This study searches among 13 crystals of space group P3m1 for one with a density of 4.35 g/cm³, to within 0.20 g/cm³, calculating candidates one by one with PBEsol in Quantum ESPRESSO 7.5. The mean atomic mass of each candidate is known beforehand and appears in the table below.

```
candidate	mean atomic mass (u)
HfWN2	97.59
MoSi3C4	28.53
AlGa3SbN3	49.99
Si4Ge2SnC	48.54
TaCrN2	65.24
Al6PN5	21.91
ZnBe3Se4	51.04
TaNb4CN4	62.06
Al3CoNiIr	65.13
MoSi2C3	31.36
Cd6Te5Se	115.95
SiSnC2	42.70
ZnS	48.72
```

In earlier results for crystals of space group P3m1, candidates with a higher mean atomic mass have mostly had a higher density. This is used here to narrow the choice.

We begin with MoSi2C3, for which the calculation gives 4.71 g/cm³. Since the last result is too high, MoSi3C4 is chosen next for its lower mean atomic mass of 28.53 u. The calculation gives 4.35 g/cm³. The result falls within the tolerance, so this crystal is the one sought, found after two runs.